What biaxial strain in the (0001) plane puts the minimum direct gap of Ga3InCd2O8 (R-3m) at 2.921 eV? Within 0.005 eV is good enough. We try settings one by one with HSE06@PBE in GPAW. The geometries here were relaxed with PBEsol first. These calculations used them as they were. We can't pick any setting we like. We can run at -1.2, 0, +1.2 and +2.4 %, and only there.

We start at 0 %. That gives 2.959 eV. That's too high. One run doesn't tell us which way to go. So we try +2.4 % next. It gives 2.865 eV. The straight line through the last two results reaches the target near +1.0 %. So next is +1.2 %, the closest we have. That gives 2.924 eV. This one is within the tolerance. So we are finished. It took three runs.

This table collects the runs we just went through, in order.

| strain (%) | minimum direct gap (eV) |
|---|---|
| 0 | 2.959 |
| 2.4 | 2.865 |
| 1.2 | 2.924 |